Calculations with VASP at the PBEsol level are used to find the pressure at which Al3Cu2Ir (Fmm2) has a lattice parameter b of 8.22 Å ± 0.01 Å. The permitted settings are 0, 1.5, 3 and 6 GPa. No other values can be requested.

Starting value: 8.30 Å at 0 GPa.

Value so far: too high. Physically, pressure usually shortens the lattice parameters. The search therefore moves to 3 GPa, with the result 8.26 Å.

The last two runs, joined by a straight line, give an estimate of 6.0 GPa. At 6 GPa, the nearest setting available, the result is 8.22 Å.

That lies within the tolerance, so no further runs are made.